Tuning the lattice parameter c of BaO (NiAs type) by share of Ba replaced by Sr

This section locates, by r2SCAN+D3(BJ) calculations in the unnamed plane-wave code, the share of Ba replaced by Sr for which the lattice parameter c of BaO (NiAs type) equals 6.2605 Å within 0.0200 Å. Calculations are available only at 0, 33.3, 66.7, 83.3 and 100 %.

Starting at 66.7 %, we obtain 6.3098 Å.

With the value too high and only one point available, the direction is unclear. A second run at 0 % gives 6.5935 Å.

The linear estimate from the last two runs places the target near 78 %. We run at 83.3 %, the closest available setting, and obtain 6.2519 Å.

The result meets the target of 6.2605 Å within the tolerance, ending the search after three runs.